### Reaching a set density of states near the Fermi level in KNi2Se2 (I4/mmm) by changing the biaxial strain in the (001) plane

For KNi2Se2 (I4/mmm), which biaxial strain in the (001) plane brings the density of states near the Fermi level to 1.05 states/eV per atom, within 0.01 states/eV per atom? We calculate it with PBEsol, using SIESTA 5.4.2. Only -2, -1, 0, +1 and +2 % are possible settings for a run here.

The first calculation is at -1 %, and it gives 1.13 states/eV per atom. This is above the target, and one run is not enough to know which way to move. At 0 % the result is 1.09 states/eV per atom. The linear estimate from the last two runs is about +1.0 %. The nearest setting we can use is +1 %: 1.07 states/eV per atom. Drawing a line through the last two points puts the target near +2.0 %. We take +2 %, the closest option, and get 1.05 states/eV per atom. That lands within the tolerance around the target 1.05 states/eV per atom, and we stop.